The question is which of 14 crystals that contain niobium has a maximum zone-centre phonon frequency without LO shift of 281.31 cm⁻¹, within 20.00 cm⁻¹. We calculate the maximum zone-centre phonon frequency without LO shift one candidate at a time with PBEsol in VASP. For each candidate, the mean nearest-neighbour distance from earlier calculations is listed below.

```
candidate            structure  mean nearest-neighbour distance (Å)
NbAlCo2                 P4/mmm                               2.4952
NbSi2                   P6_422                               2.5712
Nb2Ru                   I4/mmm                               2.7398
Ta2Nb                CdI2 type                               2.8215
NbCo2Ni                 P4/mmm                               2.5284
NbPd3                   I4/mmm                               2.7412
Nb2V2Si4As3P              I4mm                               2.5294
NbMo2                   I4/mmm                               2.7299
BaSrScNbO6                  R3                               2.1328
NbPbO3        cubic perovskite                               2.1858
NbAu2                   I4/mmm                               2.8142
HfNbW2N4                  P3m1                               2.1522
TiNb2CN2                  Amm2                               2.1947
KNbO3         cubic perovskite                               2.1582
```

Within crystals that contain niobium, the maximum zone-centre phonon frequency without LO shift is mostly lower when the mean nearest-neighbour distance is larger, based on earlier results. We lean on that here.

Starting with NbPd3, we get a maximum zone-centre phonon frequency without LO shift of 210.27 cm⁻¹. Since the value is too low, we try NbMo2, which has a smaller mean nearest-neighbour distance of 2.7299 Å. Result: 262.25 cm⁻¹. This crystal fits the requirement, which wraps up the search after two runs.